Which of 12 crystals that contain silver has a basal-plane Drude plasma energy of 2.427 eV, within 0.200 eV? We calculate the basal-plane Drude plasma energy candidate by candidate with PBEsol in the unnamed code. We take the Fermi velocity of each candidate from earlier calculations and collect it in the table below.

| candidate | structure | mean Fermi velocity (×10⁵ m/s) |
|---|---|---|
| CuAg3 | I4/mmm | 12.455 |
| TiCuAgRu | P4mm | 3.795 |
| CuAg | WC type | 11.012 |
| Ti2AlAg | I4/mmm | 3.297 |
| NbAlCuAg | P4mm | 6.443 |
| La2CuAg | P4/mmm | 3.797 |
| AgPd2Sn | P4/mmm | 5.093 |
| Zr2Ag | I4/mmm | 4.164 |
| In2CuAg | P-3m1 | 10.423 |
| Ti2CuAg | P3m1 | 2.038 |
| AgSn3 | I4/mmm | 10.218 |
| CuAgRhIr | P3m1 | 3.855 |

Earlier results for crystals that contain silver show that those with a higher Fermi velocity mostly have a higher basal-plane Drude plasma energy. This guides the choice of the next candidate.

We start with AgPd2Sn. The calculation gives 7.066 eV. The result lies above the target. We move to a lower Fermi velocity and choose Ti2AlAg (3.297 ×10⁵ m/s), which yields 5.306 eV. This is too high, so we take a crystal with a lower Fermi velocity next: Ti2CuAg, whose Fermi velocity is 2.038 ×10⁵ m/s. It gives 2.480 eV. With its value inside the tolerance around the target of 2.427 eV, this crystal completes the search after three runs.